The aim of this numerical experiment is to find, among 14 tin-doped crystals that contain oxygen, one whose change in volume per atom is 2.649 % within 0.200 %. The change in volume per atom is calculated with PET-OMat-S+D3(BJ) in UPET, one candidate at a time.

The table below gives, for each candidate, the distance to the site's neighbours obtained in earlier calculations.

| candidate | crystal structure | defect | mean distance to neighbours (Å) |
|---|---|---|---|
| AlCuO2 | P6_3/mmc | Sn-doped, cell of 32 atoms | 2.053 |
| ScNbO4 | P2/c | Sn-doped, cell of 48 atoms | 2.085 |
| AlGa3O6 | R3 | Sn-doped, cell of 40 atoms | 2.074 |
| MgAlInO4 | R3m | Sn-doped, cell of 28 atoms | 2.072 |
| ScZnInO4 | R3m | Sn-doped, cell of 28 atoms | 2.161 |
| LiTa2AgO6 | R3 | Sn-doped, cell of 40 atoms | 2.069 |
| AlGa2InO6 | R3 | Sn-doped, cell of 40 atoms | 2.117 |
| AlGaO3 | R3c | Sn-doped, cell of 40 atoms | 2.074 |
| LaAlO3 | R-3c | Sn-doped, cell of 40 atoms | 2.033 |
| CaGe2O5 | Pbam | Sn-doped, cell of 32 atoms | 2.056 |
| InCuO2 | R-3m | Sn-doped, cell of 28 atoms | 2.121 |
| Rb3As5O9 | P31m | Sn-doped, cell of 34 atoms | 2.111 |
| Al3GaO6 | R3 | Sn-doped, cell of 40 atoms | 2.071 |
| ScInSi2O7 | C2 | Sn-doped, cell of 44 atoms | 2.102 |

Since earlier results for tin-doped crystals that contain oxygen show a smaller change in volume per atom mostly accompanying a larger distance to the site's neighbours, this relation serves as a guide in the search.

For Sn-doped AlCuO2, with which the search opens, the result is 4.724 %.

Because the last result is too high, we move to Sn-doped ScNbO4, whose distance to the site's neighbours of 2.085 Å is larger. The calculation yields 0.376 %.

From the last two results on a straight line, the target lies at about 2.068 Å in distance to the site's neighbours. The run on Sn-doped LiTa2AgO6 (2.069 Å) gives 0.234 %.

The calculation for Sn-doped LiTa2AgO6 does not follow the rule of thumb and leaves the value further from the target. The distance to the site's neighbours is therefore not the sole factor, and the search continues. To raise the value toward the target, a crystal with a smaller distance to the site's neighbours is chosen next: Sn-doped CaGe2O5, at 2.056 Å, which gives 2.729 %.

That agrees with the target of 2.649 % closely enough, so this is the crystal in question, and the search stops.